Which biaxial strain in its plane gives PdPtS4 (single layer) a film height of 2.52 Å, within 0.01 Å? Runs with PBEsol in VASP 6.6.1 are carried out until this is settled. Each run must use one of the following settings: -3, -1.5, 0, +1.5 and +3 %.

We begin at +3 % and obtain 2.33 Å. An extreme setting was tried first. Its result falls short of the target, which leaves settings on one side only. Next: +1.5 %, with 2.39 Å.

A straight line through the last two runs reaches the target at about -1.7 %. The nearest available setting is -1.5 %, which gives 2.51 Å. This agrees with the target of 2.52 Å within the tolerance, which concludes the search after three runs.

The runs described in this section are listed below in chronological order.

```json
[
  {"strain (%)": 3, "height (Å)": 2.33},
  {"strain (%)": 1.5, "height (Å)": 2.39},
  {"strain (%)": -1.5, "height (Å)": 2.51}
]
```